Sought here is the strain along [001] under uniaxial stress that gives MgPbP2 (I-42d) a reflectance at 589 nm of 36.8 % within 0.1 %. The values come from HSE06 in VASP. Runs are possible only at 0, +0.8, +1.6 and +2.4 %.

Starting at 0 % yields 36.2 %.

With the first run at a limit of the range and its value too low, the remaining choices all lie on one side. The run at +0.8 % yields 36.8 %. This falls within the tolerance, so the search for 36.8 % ends with two runs.